This search looked for a crystal among 11 crystals that contain gallium with a longitudinal speed of sound of 4.821 km/s, within 0.100 km/s. The longitudinal speed of sound was computed one candidate at a time, with LDA in VASP.

Before the search, the volume per atom of each candidate was collected from earlier calculations:

| candidate | volume per atom (Å³) |
|---|---|
| Ga3InAs4 (P-43m) | 23.36 |
| GaInN2 (P-4m2) | 12.99 |
| Ga3As2P (Imm2) | 21.22 |
| AlGa2InO6 (R3) | 9.81 |
| Al2GaSbAs2 (P3m1) | 24.42 |
| LuAl2GaO6 (R3) | 9.69 |
| Ga2CS (P3m1) | 15.42 |
| Al2Ga2InP5 (Imm2) | 20.82 |
| Ga3As2P (I-4m2) | 21.23 |
| Sc2Al3GaN6 (P3m1) | 9.25 |
| Ga4Sb3As (P-43m) | 26.33 |

Among crystals that contain gallium, a larger volume per atom had mostly come with a lower longitudinal speed of sound in earlier results, so this trend was followed when picking candidates. For the first candidate, Sc2Al3GaN6, the longitudinal speed of sound was 9.901 km/s. This was too high, so a crystal with a larger volume per atom was chosen next: Ga4Sb3As, whose volume per atom was 26.33 Å³. It gave 4.305 km/s. From a straight line through the last two results, the target corresponded to a volume per atom of about 24.76 Å³. Among the candidates left, Al2GaSbAs2 was nearest at 24.42 Å³. Its result was 5.026 km/s. The search was stopped because no untried candidate had a volume per atom between 24.42 Å³ and 26.33 Å³, which was the range where the results and the search rule placed the wanted crystal. The nearest value found was 5.026 km/s, for Al2GaSbAs2.